## A crystal with a given band gap among single layers that contain selenium

Among 12 single layers that contain selenium, one with a band gap of 0.769 eV (tolerance 0.060 eV) is sought. Each candidate is calculated in turn with rev-vdW-DF2 in Quantum ESPRESSO 7.5.

Each candidate's mean nearest-neighbour distance, taken from earlier calculations, is listed below.

| candidate | mean nearest-neighbour distance (Å) |
|---|---|
| SrSnTeSe2 | 2.910 |
| CaSnTeSe2 | 2.837 |
| ScAlSe3 | 2.463 |
| Ga2GeSe4 | 2.571 |
| Mo4Se7S | 2.489 |
| GeSn2Se6 | 2.622 |
| Ge2Sb2Se5 | 2.806 |
| SnPbTeSe2 | 2.843 |
| CdSiTe2Se | 2.780 |
| ZrHfSe3S | 2.617 |
| GaInSeS | 2.513 |
| AlGe2SbSe5 | 2.727 |

The choice is guided by earlier results for single layers that contain selenium: a larger mean nearest-neighbour distance mostly means a smaller band gap.

Start with GaInSeS: 1.730 eV.

Too high. Next is AlGe2SbSe5, whose mean nearest-neighbour distance is larger (2.727 Å). Result: 0.757 eV.

AlGe2SbSe5 meets the target with 0.757 eV, after two runs.